# Which biaxial strain in the (001) plane gives Ba2NbRuO6 (P4/mmm) the wanted maximum atomic spin moment

Goal: a maximum atomic spin moment of 0.949 μB for Ba2NbRuO6 (P4/mmm), within 0.006 μB, by choice of biaxial strain in the (001) plane. The runs are done with r2SCAN in VASP. Before the calculations, each structure was relaxed using PBE. Only the settings 0, +1, +2 and +3 % are available for runs.

The first run, at +3 %, gives 1.045 μB. The first result, taken at an end of the range, was too high. This leaves only one direction open. Running with +1 % gives 0.951 μB. The result lies within the tolerance, and the target of 0.949 μB is met after two runs.